The band gap of Si4SnC5 (Imm2) depends on the biaxial strain in the (001) plane. The setting at which it reaches 0.903 eV, within 0.010 eV, is located here by calculations with PBEsol in VASP. The available settings are restricted to -1, -0.5, 0, +0.5 and +1 %, and no intermediate values can be computed.

The initial run is made at -1 %. It gives 0.671 eV.

The search began at a setting at the edge of the range, where the value proved too low. This leaves settings on a single side, of which 0 % comes next. Its result is 0.804 eV.

The direction was right, the distance too small. A run at +0.5 %, beyond the last setting, gives 0.871 eV.

Although the change moved toward the target, it fell short, so the search proceeds further, to +1 %. The result there is 0.908 eV.

The result is thus close enough to the target, and the search is complete after four runs.

An interpolation between the runs places the exact value of 0.903 eV at approximately +0.932 %.